Finding the pressure that gives Zr2HfTiO8 (Amm2) a chosen density

Task: find the pressure that brings the density of Zr2HfTiO8 (Amm2) to 6.72 g/cm³. The result may deviate by 0.03 g/cm³. We compute with MACE-MPA-0 in MACE 0.3.16. The search is limited to the settings 0, 4, 8, 12 and 16 GPa.

First run: at 0 GPa, the value is 6.55 g/cm³. The value so far is too low. We know that pressure raises the density. The next setting is therefore 8 GPa. It gives 6.87 g/cm³. A straight line through the last two runs reaches the target at about 4.2 GPa. The nearest available setting is 4 GPa. It gives 6.72 g/cm³. That lies within the tolerance. The search took three runs.